Searching crystals of space group P-4m2 that contain oxygen for a wanted formation energy

The question was which of 16 crystals of space group P-4m2 that contain oxygen had a formation energy of -2.388 eV/atom, within 0.090 eV/atom. We calculated the formation energy one candidate at a time, with SevenNet-l3i5 in SevenNet.

Earlier calculations gave the volume per atom of each candidate. The table lists them.

| candidate | volume per atom (Å³) |
|---|---|
| ZrHf2SnO8 | 11.632 |
| Hf3SnO8 | 11.511 |
| ZrHfTa2O8 | 11.224 |
| ZrTiO4 | 10.935 |
| ZnCuO2 | 12.107 |
| HfSiO4 | 10.317 |
| MgZn5O6 | 12.361 |
| Li4Ti2SiSnO10 | 11.440 |
| In2O3 | 14.721 |
| ZrHf2SiO8 | 10.830 |
| ZrHf2GeO8 | 11.204 |
| ZrHfO4 | 11.513 |
| Rb3K3Au2O2 | 32.760 |
| Si2GeSnO8 | 20.850 |
| ZrSnO4 | 11.927 |
| HfTi2NbO8 | 10.708 |

Earlier results for crystals of space group P-4m2 that contain oxygen showed a pattern. Those with a larger volume per atom mostly had a higher formation energy. This guided the choice.

1. A first calculation on HfSiO4 gave a formation energy of -2.627 eV/atom.
2. This was too low. We picked ZrSnO4, with a larger volume per atom of 11.927 Å³. The result was -2.393 eV/atom.

This crystal met the target of -2.388 eV/atom. The search ended.